Calculations with EAM in LAMMPS determine the biaxial strain in the (111) plane at which PtMo3 (Pm-3n) has a density of 12.40 g/cm³, to within 0.02 g/cm³. Runs are available only at -1, 0, +1 and +2 %.

The first run, at 0 %, gives 12.50 g/cm³. Current result: too high. Because stretching a crystal usually lowers its density, the search moves to +1 %. Result: 12.39 g/cm³. This is within tolerance. The search ends.